# A wanted density and where to find it among crystals that contain antimony

Our task is to find, among 13 crystals that contain antimony, a crystal with a density of 4.56 g/cm³, within 0.04 g/cm³. Each candidate is calculated in turn with PBE+D3, using CP2K.

To steer the search we use the mean atomic mass, which is already known for every candidate, as shown in the table below.

| candidate | structure | mean atomic mass (u) |
|---|---|---|
| AlIn3SbP3 | R3m | 73.27 |
| GaAlSb2 | P3m1 | 85.06 |
| Al2SbP | P-4m2 | 51.67 |
| Al3In2Sb4As | Imm2 | 87.25 |
| InB3Sb2P2 | Pm | 56.59 |
| AlInSbP | P3m1 | 73.63 |
| Li2Ag2Sn2Sb3As | Fmm2 | 90.72 |
| B3SbAsP | P3m1 | 43.35 |
| Ga6Sb5P | Cm | 88.18 |
| Al5In3Sb4As2P2 | Cm | 73.64 |
| GaInSbAs | P3m1 | 95.31 |
| GaIn2Sb2As | Imm2 | 102.97 |
| Al3GaSb4 | I-42m | 79.71 |

Within crystals that contain antimony, earlier results show that a higher density is mostly found together with a higher mean atomic mass, and we let this guide the choice.

The first candidate is Li2Ag2Sn2Sb3As, and the calculation gives a density of 5.69 g/cm³.

As the last result is too high, we pick Al2SbP, whose mean atomic mass of 51.67 u is lower, and find 3.46 g/cm³.

A linear estimate from the last two results places the target near a mean atomic mass of 70.93 u. Among those left, AlIn3SbP3 comes closest with 73.27 u, and the calculation gives 4.55 g/cm³.

With this result inside the tolerance, we have found the crystal we were looking for.